### Screening crystals that contain gallium by minimum direct gap

Among 10 crystals that contain gallium, one with a minimum direct gap of 0.60 eV, within 0.05 eV, is sought. Each candidate gets a separate TPSS calculation in VASP 6.6.1. Structures come from a prior relaxation with PBEsol.

The mean atomic mass is already known for every candidate:

```json
[
  {"candidate": "GaInAsP", "structure": "I2_12_12_1", "mean atomic mass (u)": 73},
  {"candidate": "Ga3As2P", "structure": "P3m1", "mean atomic mass (u)": 65},
  {"candidate": "Sc2AlGaO6", "structure": "P-6m2", "mean atomic mass (u)": 28},
  {"candidate": "InGaZnO4", "structure": "R3m", "mean atomic mass (u)": 45},
  {"candidate": "Ga2InN3", "structure": "P3m1", "mean atomic mass (u)": 49},
  {"candidate": "GaCuO2", "structure": "P6_3/mmc", "mean atomic mass (u)": 41},
  {"candidate": "Ga2In3P5", "structure": "Imm2", "mean atomic mass (u)": 64},
  {"candidate": "Al2GaIn2P5", "structure": "R3m", "mean atomic mass (u)": 51},
  {"candidate": "Ga3In2As4P", "structure": "I-4m2", "mean atomic mass (u)": 77},
  {"candidate": "AlGa3In2N6", "structure": "P31m", "mean atomic mass (u)": 46}
]
```

Earlier results for crystals that contain gallium show that a higher mean atomic mass mostly goes with a smaller minimum direct gap. This guides the choice.

The first candidate is Ga3In2As4P, with a minimum direct gap of 0.35 eV.

This is too low, so the next candidate has a lower mean atomic mass: Ga3As2P, at 65 u. It gives 0.99 eV.

A straight line through the last two results puts the target at a mean atomic mass of about 72 u. Of the remaining candidates, GaInAsP comes nearest, at 73 u, and gives 0.58 eV.

This is the crystal the search was looking for.